**How the biaxial strain in the (001) plane must be set to reach the wanted strain normal to the plane in La2CuPdSb4 (P-4m2)**

The strain normal to the plane of La2CuPdSb4 (P-4m2) is to be brought to 3.83 %, within 0.40 %, by choosing the biaxial strain in the (001) plane. Each run is a PBEsol calculation in VASP. The available settings are -3, -1.5, +1.5 and +3 %. Runs cannot be performed anywhere else.

Run 1 at -1.5 %: 1.91 %. The current result is too low. Given that a crystal that is stretched in a plane usually gets thinner across it, -3 % is the sensible next choice, and it yields 3.89 %. That is close enough to the target, so we stop here. Interpolation between the runs puts the exact value of 3.83 % at about -2.95 %.